The aim is to find the pressure at which the lattice parameter b of GaBN2 (Aem2) reaches 5.99 Å, within 0.02 Å. This is determined by calculations with r2SCAN+rVV10 in VASP. Results may be obtained at 0, 1, 2 and 4 GPa, but not at intermediate or other settings.

The search begins at 0 GPa, where the result is 6.12 Å.

At this stage the result was too high. It is known that pressure usually shortens the lattice parameters. Accordingly, the search moved to 1 GPa, where the calculated value was 5.99 Å.

This satisfies the tolerance. In total the search comprised two runs.